Which of 10 crystals of two elements has an effective hole mass of 2.7 mₑ, within 0.1 mₑ? Calculations with rVV10 in Quantum ESPRESSO 7.5 answer this, one candidate at a time.

Previous calculations have already established the band gap of the candidates, and these values are listed here.

```
candidate    structure  band gap (eV)
MoS2          P6_3/mmc            0.8
Te2C            rutile            0.3
BN                Fmm2            3.4
BN                 R3m            4.1
BeCl2             Ibam            6.2
AlAs       zinc blende            1.5
AlAs          wurtzite            1.5
WS2           P6_3/mmc            0.9
Sn2S3             Pnma            0.5
SiSe2        CdI2 type            0.3
```

For crystals of two elements, earlier results suggest a simple guide: a larger band gap usually comes with a larger effective hole mass. The choice of candidates follows this rule.

The first candidate is MoS2, whose effective hole mass comes out as 0.8 mₑ.

Being too low, this points towards a larger band gap. The candidate BeCl2, with a band gap of 6.2 eV, gives 2.7 mₑ.

That agrees with 2.7 mₑ within the tolerance, so this crystal is the one we were looking for.